Finding the pressure at which SrSnO3 (cubic perovskite) reaches a chosen band gap

Suppose we need SrSnO3 (cubic perovskite) with a band gap of 1.25 eV, within 0.04 eV. Which pressure achieves this? Calculations with PBEsol in SIESTA will tell. Calculations are available only at the following settings: 0, 2.5, 5 and 10 GPa.

At 0 GPa, the first result is 0.84 eV.

Since the opening run sat at an end of the available settings and fell short of the target, the search can move in one direction only. The next candidate is 5 GPa, which yields 1.23 eV.

We have reached the target of 1.25 eV within the tolerance, so we stop.